At which biaxial strain in the (10-10) plane does the volume per atom of InAlN2 (P3m1) reach 12.957 Å³, within 0.030 Å³? We answer this with PBE calculations in CP2K. Calculations exist for -3.6, -2.4, -1.2 and 0 % and for no other settings.

At 0 %, the first run gives 13.371 Å³. So far the result is too high. We know that stretching a crystal usually gives it more volume. This points to −2.4 %, which gives 12.976 Å³. The value is close enough. The search ends after two runs.